# Share of Pd replaced by Au as a control on the mean nearest-neighbour distance of Pd (fcc)

The question here concerns Pd (fcc): for what share of Pd replaced by Au is its mean nearest-neighbour distance equal to 2.7827 Å, within 0.0070 Å? I address it with EAM, as implemented in LAMMPS. The available data are limited to the settings 0, 25, 50, 75 and 100 %.

The first run, at 50 %, gives 2.8155 Å. This is too high. Since one run does not tell me in which direction to move, I made a second run at 0 %, which gives 2.7509 Å. A straight line through the last two runs reaches the target at about 25 %. The nearest available setting is 25 %, and there I obtain 2.7849 Å. This lies within the tolerance of the target, so I end the search here, after three runs.